### Finding the pressure that gives NaMgAs (P4/nmm) a chosen density

We look for the pressure at which NaMgAs (P4/nmm) has a density of 3.06 g/cm³, within 0.01 g/cm³, using PBEsol in VASP 6.6.1. Runs are possible only at the following settings: 0, 0.5, 1 and 2 GPa.

Starting at 0 GPa, we get 2.98 g/cm³. Because pressure raises the density, a value that is too low calls for 1 GPa next. This run gives 3.06 g/cm³. This meets the target of 3.06 g/cm³ within the tolerance, so no further runs are needed. In total the search took two runs.